At what pressure does the lattice parameter b of ZrNb5N6 (Cmmm) reach 13.3453 Å, within 0.0090 Å? Calculations with r2SCAN in VASP answer this. Runs are possible only at 0, 3, 6, 9 and 12 GPa.

At 12 GPa, the result is 13.2099 Å. Current value: too low. Because pressure usually shortens the lattice parameters, we move to 6 GPa. Result: 13.2946 Å. By a linear estimate, the target lies at about 2.4 GPa. The closest available setting is 3 GPa, and it gives 13.3442 Å. Close enough to the target of 13.3453 Å. The search ends after three runs.